For Si3Ge3N8 (Cc), the biaxial strain in the (001) plane is sought at which the density equals 4.072 g/cm³ within a tolerance of 0.010 g/cm³. The calculations are done with PBE in Quantum ESPRESSO. Only the settings -1.2, 0, +1.2 and +2.4 % are available for the runs.

Starting at 0 %, the calculation gives 4.213 g/cm³. It is known that stretching a crystal usually lowers its density. As the value so far is too high, the next setting lies on the side this indicates, and the run at +1.2 % gives 4.142 g/cm³. A straight line through the last two runs reaches the target at about +2.4 %. The nearest available setting is +2.4 %, which gives 4.071 g/cm³. This is within the tolerance, and the search ends here.